# On locating a prescribed mean nearest-neighbour distance among crystals that contain nickel

Among 8 crystals that contain nickel, a crystal is sought whose mean nearest-neighbour distance is 2.378 Å, to within 0.010 Å. For this purpose the mean nearest-neighbour distance is calculated candidate by candidate with MACE-MPA-0 using MACE 0.3.16. For all candidates the mean atomic mass is known in advance. The values are given in the following table.

\begin{tabular}{lrr}
\hline
candidate & structure & mean atomic mass (u) \\
\hline
NiPd3Si4 & R3 & 61.3 \\
Mn2FeNi & P4/mmm & 56.1 \\
NiMo3B3 & Cmcm & 54.1 \\
NiPtIr2Si4 & Pm & 93.8 \\
ZrNiPtSi2 & I-4m2 & 80.2 \\
MgNiO2 & P-3m1 & 28.7 \\
Co3Ni4Pd8Pt & R3m & 91.1 \\
Ti5Ni3Si8 & Pm & 40.0 \\
\hline
\end{tabular}

Earlier results for crystals that contain nickel show that those with a higher mean atomic mass mostly have a larger mean nearest-neighbour distance. This is used to guide the choice of candidates.

For the first candidate, NiPtIr2Si4, the calculation gives 2.393 Å. The value is too high. The next candidate is therefore Co3Ni4Pd8Pt, whose mean atomic mass is lower, at 91.1 u, and for which 2.588 Å is obtained. The calculation for Co3Ni4Pd8Pt leads away from the target, contrary to the rule of thumb. Other factors besides the mean atomic mass must be involved, and the search is resumed. Since the value exceeds the target, a candidate with a lower mean atomic mass is chosen, namely Mn2FeNi (56.1 u). The calculation yields 2.492 Å. Since the value exceeds the target, a candidate with a lower mean atomic mass is chosen, namely Ti5Ni3Si8 (40.0 u). The calculation yields 2.381 Å. This crystal is therefore the one that was sought, and the search ends.